**Finding the biaxial strain in the (001) plane at which GeSnSe2 (Pmc2_1) reaches a target band gap**

We search for the biaxial strain in the (001) plane at which the band gap of GeSnSe2 (Pmc2_1) equals 0.47 eV within 0.02 eV, using LDA in PySCF 2.15.1. The geometries are those obtained by relaxing each crystal with rev-vdW-DF2. Runs can only be done at -1.5, -0.75, 0, +0.75 and +1.5 %. Nothing in between is available.

The first run, at +1.5 %, gives 0.63 eV.

With the first run at an extreme setting giving too high a value, there was only one way to go, and 0 % was run next, giving 0.53 eV.

A straight line through the last two runs reaches the target at about −0.90 %. The nearest available setting is −0.75 %, which gives 0.43 eV.

Settings −0.75 % and 0 % are neighbours, and their results enclose 0.47 eV. Both miss the tolerance. The best available choice is −0.75 %, giving 0.43 eV, while a straight line between the two results crosses the target at about −0.45 %.